## On the pressure required for a prescribed volume per atom of MnGaNiPt (F-43m)

For MnGaNiPt (F-43m), the pressure is sought at which the volume per atom comes to 12.519 Å³, with a tolerance of 0.040 Å³. The runs are PBEsol calculations performed in GPAW. The available runs are restricted to 0, 4, 8 and 12 GPa, and no intermediate settings can be computed.

A first calculation at 4 GPa gives 12.988 Å³. The current value is too high. It is known that pressure lowers the volume per atom. The search therefore moves to 8 GPa, which yields 12.755 Å³.

A linear estimate from the last two runs gives about 12.1 GPa. Since 12 GPa is the nearest available setting, it is used next, yielding 12.544 Å³. Since this is within the tolerance, the search terminates here, having required three runs.